Setting the mean nearest-neighbour distance of BN (zinc blende) by varying the share of N replaced by As

At which share of N replaced by As does the mean nearest-neighbour distance of BN (zinc blende) reach 1.5514 Å, within 0.0300 Å? Runs with HSE06 in VASP answer this. Only the settings 0, 25, 50, 75 and 100 % are available for calculation, and no values in between can be run.

The search begins at 25 %, with a result of 1.6843 Å. That lies above the target. To find the direction, a second run is made at 50 %, and it gives 1.7718 Å. That moved away from the target. The next run is on the other side, at 0 %, and gives 1.5579 Å. That result is within the tolerance, and the search stops after three runs.